Searching crystals of space group P6_3mc for a target minimum direct gap

The question is which of 8 crystals of space group P6_3mc has a minimum direct gap of 3.69 eV, within 0.10 eV. We calculate the minimum direct gap one candidate at a time with r2SCAN in VASP 6.6.1.

From earlier calculations, the candidates have the following values of formation energy:

```
candidate  formation energy (eV/atom)
GeSnO4                         −1.505
CuCNO                          −0.191
K6ZnSe4                        −1.281
CsTaS3                         −1.361
Mg3TeSe2                       −1.313
TiC                            −0.506
AlGa2As3                       −0.505
TiSiO4                         −3.126
```

Earlier work on crystals of space group P6_3mc gives a useful rule of thumb: higher formation energy, mostly smaller minimum direct gap. That is what steers the next pick.

Starting with CsTaS3, we get a minimum direct gap of 0.68 eV. Below target, so on to TiSiO4, where the formation energy is lower (−3.126 eV/atom). It gives 4.56 eV. That is too high, so we move to a crystal with a higher formation energy: GeSnO4, at −1.505 eV/atom. It gives 2.84 eV. No hit this time. With a target of 3.69 eV and the rule we searched by, the formation energy we need lies between −3.126 eV/atom and −1.505 eV/atom, and none of the untried candidates falls inside it. This is after three runs. The closest value on record is GeSnO4's, 2.84 eV.